The question here is at which pressure the volume per atom of Si2SnC (R3m) reaches 15.42 Å³, within 0.08 Å³. We answer it with rev-vdW-DF2 calculations in VASP 6.6.1. The list of possible settings is short: 0, 2, 4 and 8 GPa. Nothing outside that list can be run.

Starting at 0 GPa, we get 17.05 Å³.

Here the physics tells us where to go: pressure lowers the volume per atom. Our value is too high, so we step to 2 GPa and get 16.53 Å³.

A straight line through the last two runs reaches the target at about 6.3 GPa. The nearest setting we can use is 8 GPa, and it gives 15.48 Å³.

This result is close enough to the target of 15.42 Å³, which ends the search.

Here are all the runs described above, in the order they were made.

| pressure (GPa) | volume per atom (Å³) |
|---|---|
| 0 | 17.05 |
| 2 | 16.53 |
| 8 | 15.48 |